### The maximum atomic spin moment of films that contain germanium and a search for a chosen value

This search asks which of 15 films that contain germanium reaches a maximum atomic spin moment of 3.54 μB, within 0.10 μB. We use PBE in VASP and calculate one candidate at a time.

For each candidate, the mean nearest-neighbour distance is known from previous calculations. These values are collected here.

```
candidate,crystal structure,film,mean nearest-neighbour distance (Å)
FeMoGe2(001),P2_1,9.8 Å,2.40
Cr3Ge3Te4S2(10-10),–,"11 Å, S at the surface",2.61
LaMn2Ge2(101),I4/mmm,7.6 Å,2.55
MnGe(001),P2_13,4.8 Å,2.47
Cr3GeSb2(10-10),–,"10 Å, Ge at the surface",2.62
Mn3Ge(0001),P6_3/mmc,8.3 Å,2.51
TaNi2Pd2Si2Ge(010),–,"12 Å, Ta at the surface",2.40
Fe2SiGe(100),P2_1,4.6 Å,2.34
FeGe(10-10),P6/mmm,10.0 Å,2.43
CrGeTe2(10-10),P-3m1,7.2 Å,2.80
Ce2Al2SiGe(010),Imm2,4.2 Å,2.65
CoNi2Ge3(010),–,"10 Å, Co at the surface",2.38
EuGe2(11-20),P6/mmm,11.0 Å,2.75
Mn2SiGe(100),P2_1,9.3 Å,2.37
DyFe2Ge2(100),I4/mmm,4.0 Å,2.49
```

A useful guide here comes from earlier results for films that contain germanium. In these, a larger mean nearest-neighbour distance is mostly found together with a larger maximum atomic spin moment, and we chose candidates accordingly.

First we calculate Ce2Al2SiGe(010), which gives 0.92 μB. This is too low, so we next take a crystal with a larger mean nearest-neighbour distance: CrGeTe2(10-10), whose mean nearest-neighbour distance is 2.80 Å. It gives 3.58 μB. That matches the target of 3.54 μB, and so this crystal is the one sought. The search took two runs in total.